Calculations with AM05 in SIESTA were used to find at which biaxial strain in the (001) plane the minimum direct gap of SnO2 (rutile) came to 0.20 eV, within 0.01 eV. No runs were possible at settings other than -0.75, 0, +0.75 and +1.5 %.

The first run, at 0 %, gave 0.30 eV. The value exceeded the target, and one run alone gave no direction. A run at +1.5 % followed and gave 0.20 eV. That value was close enough to 0.20 eV, and the search stopped there, having taken two runs.